### Finding the pressure that gives NaBiO3 (R-3) the wanted minimum direct gap

At which pressure does the minimum direct gap of NaBiO3 (R-3) come to 1.41 eV, within 0.01 eV? Calculations with PBEsol in FLEUR MaX-R8.1 answer this. Structures were not relaxed with the method used here but earlier, with PBE. Runs can only be set up at the following settings: 0, 1.5, 3, 4.5 and 6 GPa.

At 0 GPa, the first run gives 1.20 eV.
Since the starting setting was an extreme one and its result came out too low, the search can only move in one direction. Trying 3 GPa gives 1.31 eV.
From a linear estimate based on the last two runs, the target lies near 5.7 GPa. The closest setting we can use is 6 GPa, giving 1.41 eV.
Since this is within the tolerance, no further runs are needed. In total the search took three runs.